The exercise asked which of 11 crystals of two elements had a maximum atomic spin moment of 2.75 μB, within 0.20 μB. The maximum atomic spin moment was calculated with LDA+U in VASP 6.6.1, one candidate at a time. The volume per atom of each candidate was already known from earlier calculations and is listed below.

| candidate | structure | volume per atom (Å³) |
|---|---|---|
| Gd2O3 | P-3m1 | 13.619 |
| GdAs | rock salt | 24.005 |
| AmO2 | fluorite | 12.733 |
| GdIn3 | Cu3Au type | 23.317 |
| MoO2 | P4_2/mnm | 11.357 |
| GdSb | rock salt | 28.746 |
| MnF2 | rutile | 12.501 |
| NiO | R-3m | 8.302 |
| MnO | R-3m | 10.412 |
| GdBi | rock salt | 30.495 |
| GdP | rock salt | 22.298 |

For crystals of two elements, earlier results indicated that a larger volume per atom mostly went with a larger maximum atomic spin moment. We used this to choose among the candidates. For the first candidate, GdSb, the calculation gave 6.90 μB. Since the last result was too high, a candidate with a smaller volume per atom was taken. For Gd2O3 (13.619 Å³), 6.86 μB was obtained. The last value exceeded the target, so NiO, with its smaller volume per atom of 8.302 Å³, was calculated next, giving 1.61 μB. Drawing a straight line through the last two results, we estimated that the target lay at a volume per atom of about 9.457 Å³. The closest remaining candidate was MnO (10.412 Å³), which gave 4.52 μB. The search was closed after four runs. Based on what had been computed and on the rule that steered the choice of candidates, a volume per atom between 8.302 Å³ and 10.412 Å³ was expected for the wanted crystal. No untried candidate fell between those bounds. The result nearest to the goal was 1.61 μB, obtained for NiO.